The pressure at which RbCl (rock salt) reaches the maximum zone-centre phonon frequency without LO shift I was after

My question here is simple: what pressure brings the maximum zone-centre phonon frequency without LO shift of RbCl (rock salt) to 141.07 cm⁻¹, give or take 1.00 cm⁻¹? To find out, I ran PBEsol calculations in Quantum ESPRESSO 7.5. Only the following settings could be computed: 0, 0.5, 1 and 2 GPa.

I began with 0 GPa, which gives 113.05 cm⁻¹.

Because I had started at an extreme setting and fallen short, there was only one direction left to go. I moved to 1 GPa and obtained 128.83 cm⁻¹.

By a straight line through the last two points, the target should lie around 1.78 GPa. At 2 GPa, the nearest setting, the result is 141.44 cm⁻¹.

So 2 GPa does it, giving 141.44 cm⁻¹. The search needed three runs.